Searching crystals of space group P6_3mc for a wanted minimum optical phonon frequency

The question is which of 9 crystals of space group P6_3mc has a minimum optical phonon frequency of 46.5 cm⁻¹, within 1.0 cm⁻¹. The minimum optical phonon frequency is calculated for one candidate at a time with PET-MAD-S 1.6+D3(BJ) in UPET. Earlier calculations provide the mean nearest-neighbour distance for all candidates, listed here.

| candidate | mean nearest-neighbour distance (Å) |
|---|---|
| Ta3SeI7 | 2.7389 |
| Al2SeS | 2.3778 |
| CaAlBiO | 2.1599 |
| LaTeCl | 3.0166 |
| BiTeI | 3.1155 |
| MoPBr | 2.4787 |
| CaAlPO | 2.0454 |
| GaInS2 | 2.4316 |
| BiTeBr | 3.0478 |

The choice is guided by earlier results for crystals of space group P6_3mc. In these, crystals with a larger mean nearest-neighbour distance mostly have a lower minimum optical phonon frequency. The first candidate is MoPBr, and its minimum optical phonon frequency comes out as 26.4 cm⁻¹. The result is below the target. I turn to a crystal with a smaller mean nearest-neighbour distance, CaAlBiO (2.1599 Å), which gives 46.4 cm⁻¹. This is the crystal that was looked for, so the search ends here.